## Worked example: the pressure at which MgGeN2 (P3m1) reaches a given band gap

We wish to know the pressure at which the band gap of MgGeN2 (P3m1) comes to 0.35 eV, give or take 0.01 eV. Calculations with PBEsol, carried out in GPAW, will settle the question. The settings at which a run can be made are 2, 4, 6 and 8 GPa, and none besides.

The first run, at 8 GPa, gives 0.39 eV. The opening run, at an extreme setting, gave too high a value. That leaves settings on a single side. Next is 6 GPa, with a result of 0.33 eV. The neighbouring settings 6 GPa and 8 GPa give results on either side of the target of 0.35 eV, and neither is within the tolerance. Of the two, 6 GPa comes closer, with 0.33 eV. If the result varied linearly between them, the target would be reached at about 6.7 GPa.